**The band gap of Mg2ZnO3 (P-3m1) as a function of strain along [0001] under uniaxial stress**

We want to find the strain along [0001] under uniaxial stress at which Mg2ZnO3 (P-3m1) has a band gap of 2.75 eV, to within 0.01 eV. The calculations use LDA in ABINIT 10.8.3. For the structures, we relied on a prior relaxation with PBE. Only the settings -1, 0, +1 and +2 % can actually be computed here.

We start at 0 % and get 2.89 eV.
That is too high, and one run cannot tell us which way to go, so we try -1 % next. It gives 2.96 eV.
A linear estimate from the last two points puts the target near +2.0 %, so we run at +2 %, the closest setting, and get 2.75 eV.
That is within the tolerance, so the search ends here after three runs.